## Searching over pressure for a target mean nearest-neighbour distance in Sr2HfTiO6 (P4/mmm)

At which pressure does the mean nearest-neighbour distance of Sr2HfTiO6 (P4/mmm) come to 2.101 Å, within 0.004 Å? I answered this with PET-MAD-S 1.6+D3(BJ) calculations in UPET. Runs can be done at 0, 3, 6 and 12 GPa and at no other setting.

My first run was at 0 GPa. It gave 2.137 Å. At this point the result was too high. It is known that pressure usually brings the atoms closer together, and that told me which side to search on. The next setting was 3 GPa, with a result of 2.125 Å. Closer, but not yet there. Going further, to 6 GPa, gave 2.114 Å. The last two runs put the target at about 9.5 GPa on a straight line. At 12 GPa, the nearest available setting, I got 2.094 Å. This search ended without a match. 6 GPa and 12 GPa are next to each other among the available settings, and their results enclose 2.101 Å, yet both fall outside the tolerance. I record 12 GPa as the closest, with 2.094 Å. Interpolating linearly between them puts the target at about 9.9 GPa.

All runs mentioned so far are listed below in the order in which they were run.

| pressure (GPa) | mean nearest-neighbour distance (Å) |
|---|---|
| 0 | 2.137 |
| 3 | 2.125 |
| 6 | 2.114 |
| 12 | 2.094 |